Searching among crystals of space group Immm for a target transverse speed of sound

The question in this part is which of 11 crystals of space group Immm has a transverse speed of sound of 5.0 km/s, within 0.1 km/s, where the transverse speed of sound is calculated for one candidate at a time with HSE06 in the unnamed plane-wave code.

The following table gives the mean atomic mass of each candidate, which was known before the search.

```json
[
  {"candidate": "La2TaN3O", "mean atomic mass (u)": 73.8},
  {"candidate": "Y2TaAs3O", "mean atomic mass (u)": 85.6},
  {"candidate": "Nb2NiSi2", "mean atomic mass (u)": 60.1},
  {"candidate": "Nb2CuSi2", "mean atomic mass (u)": 61.1},
  {"candidate": "HfTi2C3", "mean atomic mass (u)": 51.7},
  {"candidate": "VNi2", "mean atomic mass (u)": 56.1},
  {"candidate": "Ti2VC3", "mean atomic mass (u)": 30.5},
  {"candidate": "Hf3TiO8", "mean atomic mass (u)": 59.3},
  {"candidate": "VPt2", "mean atomic mass (u)": 147.0},
  {"candidate": "NbMo3", "mean atomic mass (u)": 95.2},
  {"candidate": "Nb2CoSi2", "mean atomic mass (u)": 60.2}
]
```

For crystals of space group Immm, earlier results indicate that a higher mean atomic mass usually goes together with a lower transverse speed of sound. This helped in deciding which candidate to try. I started with VNi2, and its transverse speed of sound comes out as 3.3 km/s. Because the last result is too low, Ti2VC3 was taken next, as its mean atomic mass of 30.5 u is lower, and the calculation gives 6.5 km/s. A linear estimate from the last two results places the target near a mean atomic mass of 42.5 u. Among the candidates left, HfTi2C3 is closest at 51.7 u, and its result is 5.0 km/s. Since this result lies within the tolerance, this crystal is the one being looked for, and the search was complete after three runs.